Crystals that contain oxygen screened by volume per atom

Our candidates are 11 crystals that contain oxygen. The goal is a volume per atom of 20.5 Å³, within 0.5 Å³. Each calculation uses PBE in VASP 6.6.1 and covers one crystal.

For each candidate we already know the mean atomic mass. The table lists it.

```
candidate   structure  mean atomic mass (u)
Zn3In4O           R3m                  83.9
Sr3O       Cu3Au type                  69.7
HfO2           P4/mmm                  70.2
TaNb2O5            Cm                  55.8
Be3Cd2O3         P3m1                  37.5
GdSeO          P4/nmm                  84.1
Ge3SnO8          Cmmm                  38.7
MgZn3O4         Pm-3m                  35.6
Y2SiO          P6/mmm                  55.5
RuWO4              Cm                  58.2
BO          rock salt                  13.4
```

Earlier results give us a rule of thumb for crystals that contain oxygen. When the mean atomic mass is higher, the volume per atom is mostly larger too. This guides which candidate we try.

First candidate: Ge3SnO8. Its volume per atom is 10.4 Å³.

This is too low, so we go to a crystal with a higher mean atomic mass. That is Sr3O, with 69.7 u. Its result is 36.3 Å³.

A linear estimate through the last two points gives a mean atomic mass of about 50.8 u. Among the remaining crystals, Y2SiO is nearest (55.5 u). We get 22.5 Å³.

After three runs, the search stops here without a match. The results so far, read together with the rule that guided the search, put the wanted mean atomic mass between 38.7 u and 55.5 u. None of the untried candidates falls in that range. The closest result was for Y2SiO, at 22.5 Å³.